**A search by maximum zone-centre phonon frequency without LO shift among crystals that contain antimony**

Search among 10 crystals that contain antimony for a maximum zone-centre phonon frequency without LO shift of 760.0 cm⁻¹, within 20.0 cm⁻¹. Each maximum zone-centre phonon frequency without LO shift is calculated separately, with MACE-MPA-0 in MACE. For each candidate the mean atomic mass is available in advance:

| candidate | structure | mean atomic mass (u) |
|---|---|---|
| Ga3B2SbAs3N3 | P31m | 51.6 |
| GaIn2Sb2As | Imm2 | 103.0 |
| Al2Ga2Sb3P | P-4m2 | 73.7 |
| Ba2AgSb | Heusler | 126.1 |
| AlGaIn2Sb4 | Amm2 | 101.7 |
| LiZr2SbO6 | P4/mmm | 40.7 |
| CuSbSe2 | R3m | 85.8 |
| Ga5SbP4 | I-4 | 59.4 |
| Li5SbO | F-43m | 24.6 |
| NiSn8Sb | C222 | 113.0 |

Earlier data on crystals that contain antimony help here. Those with a higher mean atomic mass tend to have a lower maximum zone-centre phonon frequency without LO shift. So the mean atomic mass points to the next candidate.

For Al2Ga2Sb3P, the first candidate, the calculation gives 312.0 cm⁻¹.

The last result is too low. So a crystal with a lower mean atomic mass is next: LiZr2SbO6, with 40.7 u. It gives 773.7 cm⁻¹.

The tolerance is met, so this is the crystal we wanted.